### Looking through crystals that contain tin for the right formation energy

Using MACE 0.3.16 with MACE-MPA-0, I went through 16 crystals that contain tin one at a time to find one with a formation energy of -3.10 eV/atom, within 0.10 eV/atom.

For each candidate, the volume per atom from earlier calculations is as follows.

| candidate | volume per atom (Å³) |
|---|---|
| ZnIn2SnO6 (P-6m2) | 13.2 |
| Ni3AuSn4 (C2/m) | 19.1 |
| Ba4HfTi2SnO12 (Amm2) | 14.1 |
| Si3Sn (P3) | 23.9 |
| LiAg2Sn (Pm-3m) | 18.6 |
| SrAu2SnO4 (P-3m1) | 17.7 |
| Ge3Sn4Pb3 (Imm2) | 33.6 |
| NiAg2Sn (Pm) | 17.3 |
| AgSnTeSe (R3m) | 26.1 |
| Si3SnO8 (Cmmm) | 9.1 |
| Hf4Zn3SnO12 (Im-3) | 12.2 |
| Ge2Sn2Te3Se (Cm) | 29.7 |
| Hf4Si2GeSnO16 (P-4m2) | 11.9 |
| TiTaSn2O6 (P4/mmm) | 13.2 |
| Ti5Sn3 (P6_3/mcm) | 19.2 |
| Ba2CeSnO6 (P4/mmm) | 16.2 |

For crystals that contain tin, previous results show the formation energy is mostly higher where the volume per atom is larger. We use this to pick the next candidate.

Starting with Ge2Sn2Te3Se, the calculated formation energy is -0.23 eV/atom. That's too high, so next is a crystal with a smaller volume per atom: Ba4HfTi2SnO12, at 14.1 Å³. It gives -3.08 eV/atom. That matches the target of -3.10 eV/atom, and the search is done after two runs.